The aim of this search is to identify, among 10 crystals of space group P1, one whose minimum direct gap equals 1.95 eV to within 0.20 eV. Each candidate was calculated individually with the unnamed code at the r2SCAN level.

Earlier calculations provide the volume per atom for every candidate. These values are collected in the following table.

| candidate | volume per atom (Å³) |
|---|---|
| ScAlGa2O6 | 10.782 |
| ScInSiGeO7 | 12.227 |
| Zn2HgSe3 | 22.540 |
| Zn4SiGe3N8 | 11.651 |
| Ge3Se4O2 | 23.265 |
| ZnAg2GeTe2Se2 | 27.565 |
| Si3SnO8 | 18.855 |
| Na2H6SeSO10 | 11.082 |
| ScAlCu2SeS3 | 20.314 |
| TaNbSe5 | 26.891 |

Among crystals of space group P1, a larger volume per atom has in earlier results mostly gone with a smaller minimum direct gap. The selection of candidates was guided accordingly.

We began with Si3SnO8, obtaining a minimum direct gap of 4.51 eV.

As the result exceeds the target, we turned to ZnAg2GeTe2Se2, whose volume per atom is larger (27.565 Å³). The calculated value is 0.54 eV.

A linear estimate from the two most recent results places the target near a volume per atom of 24.472 Å³. The nearest remaining candidate is Ge3Se4O2, with 23.265 Å³, which yields 1.86 eV.

Its value matches the target of 1.95 eV within the tolerance, so this is the crystal being looked for.